For Nb2Se5 (I4/mmm), the pressure is varied until the volume per atom is 38.018 Å³ within 0.400 Å³. All runs use PBEsol in Quantum ESPRESSO 7.5. The available settings are limited to 0, 2, 4 and 6 GPa.

First run at 0 GPa: 38.944 Å³. The value so far is too high. Since pressure lowers the volume per atom, the next run uses 4 GPa, which gives 34.306 Å³.

Since the target falls between the results at 0 GPa and 4 GPa, the next run is at 2 GPa: 37.136 Å³. No available setting gives 38.018 Å³ within the tolerance. It falls between the results for 0 GPa and 2 GPa, and the closer of these is 2 GPa, with 37.136 Å³. Linear interpolation suggests about 1.0 GPa.